The aim was to identify, among 8 crystals that contain aluminium, a crystal whose transverse speed of sound is 3.363 km/s to within 0.060 km/s, with each candidate calculated in turn by PET-OMAD-S in UPET.

The following table lists the mean atomic mass, already known, for each of the candidates.

| candidate | mean atomic mass (u) |
|---|---|
| AlIn7Sb3As2P3 (Pm) | 89.92 |
| V2Al (I4/mmm) | 42.96 |
| AlIn2As3 (Imm2) | 80.23 |
| Zr5Al2C3 (R-3m) | 54.61 |
| AlRh (CsCl type) | 64.95 |
| SrAl2P2 (P6_3/mmc) | 40.71 |
| GaAl3As4 (I-42m) | 56.29 |
| Al4AsP3 (P-4m2) | 34.47 |

Among crystals that contain aluminium, a higher mean atomic mass has mostly gone with a lower transverse speed of sound in earlier results, and the choice of candidates is guided by this.

For the first candidate, Al4AsP3, the calculation gives 3.874 km/s. As the result is too high, Zr5Al2C3 was taken next because of its higher mean atomic mass, 54.61 u, and it gives 3.851 km/s. With the result above the target, we turned to AlRh, whose mean atomic mass of 64.95 u is higher, and found 3.469 km/s. The value lies above the target, and the next candidate, AlIn2As3, has a higher mean atomic mass of 80.23 u. It yields 2.312 km/s. The search therefore concludes without finding a suitable crystal. According to the guiding rule and the values obtained so far, the mean atomic mass of the wanted crystal should lie between 64.95 u and 80.23 u, but every untried candidate lies outside this window. The nearest value, 3.469 km/s, was found for AlRh.